The question is which of 9 crystals that contain antimony has an effective hole mass of 0.17 mₑ, within 0.01 mₑ. The effective hole mass is calculated with LDA in GPAW, one candidate at a time.

For each candidate the band gap is already known from earlier calculations, and these values are collected in the following table.

```
candidate,band gap (eV)
BaCa2Sb2 (P-3m1),1.05
LuY3Pt4Sb4 (P-43m),0.39
Li9BiSb2 (Immm),0.64
HfIrSb (half-Heusler),1.18
Al3GaSbAs3 (R3m),0.58
Al4SbAs2P (P-42m),0.56
Ga2Sb2As3P (Pm),0.61
Mg3SbAs (C2/m),0.40
Al2InSb2As (Imm2),0.60
```

The choice is guided by earlier results for crystals that contain antimony, in which the band gap and the effective hole mass mostly rise together.

First to be calculated is Ga2Sb2As3P, which comes out at 0.37 mₑ.

To bring the result down, a crystal with a smaller band gap is needed, and LuY3Pt4Sb4, with a band gap of 0.39 eV, gives 0.11 mₑ.

A straight line through the last two results puts the target at a band gap of about 0.44 eV. Of the candidates left, Mg3SbAs comes nearest, at 0.40 eV, and gives 0.17 mₑ.

This meets the target of 0.17 mₑ within the tolerance, so this crystal is the match, after three runs.